This section determines the pressure at which the lattice parameter c of In2Co (Fddd) equals 17.341 Å to within 0.020 Å, using r2SCAN+rVV10 calculations in the unnamed code. Only the settings 0, 2.5, 5, 7.5 and 10 GPa are accessible to the calculations.

The initial run is made at 0 GPa and yields 17.597 Å. The current value is too high. It is known that pressure usually shortens the lattice parameters. The search therefore moves to 2.5 GPa, which yields 17.464 Å. The straight line through the two most recent results meets the target at roughly 4.8 GPa. At 5 GPa, the nearest setting that can be used, the calculation gives 17.349 Å. This value meets the target of 17.341 Å within the tolerance, and no further run is needed.